Data on Al3GaAs3P (R3m): biaxial strain in the (0001) plane and the resulting minimum direct gap

This section records a search for the biaxial strain in the (0001) plane that brings the minimum direct gap of Al3GaAs3P (R3m) to 1.429 eV, with a tolerance of 0.020 eV. All runs use PBEsol in SIESTA. All crystal structures were relaxed beforehand with PBE. Calculations are available only at the following settings: -2, -1, 0, +1 and +2 %.

The search begins at +2 %, which gives 1.039 eV. The first run was made at a setting at one end of the range, and its value was too low, so only settings on one side remain. The next run therefore uses 0 %, which gives 1.342 eV. A linear estimate from the last two runs puts the target at about -0.6 %. The closest setting available is -1 %, and it gives 1.434 eV. This is within the tolerance, and the search ends after three runs.